**Determination of the biaxial strain in the (010) plane yielding a specified in-plane stress for WMoN2 (Pmm2)**

The question is at which biaxial strain in the (010) plane the in-plane stress of WMoN2 (Pmm2) comes to 9.976 GPa, within 1.000 GPa. It was answered by calculations with SevenNet-0 using SevenNet 0.13.0. Runs are restricted to the settings -2, -1, +1 and +2 %.

A first run was made at -1 % and gave -6.096 GPa.

The result up to this point was too low. This, together with the fact that more stretching needs more tensile stress, led to +1 % being calculated next, and 5.360 GPa was obtained.

According to a straight line through the two latest results, the target lies at about +1.8 %. At +2 %, the nearest possible setting, 10.313 GPa was obtained.

At +2 %, the result of 10.313 GPa satisfies the target of 9.976 GPa, so that three runs sufficed.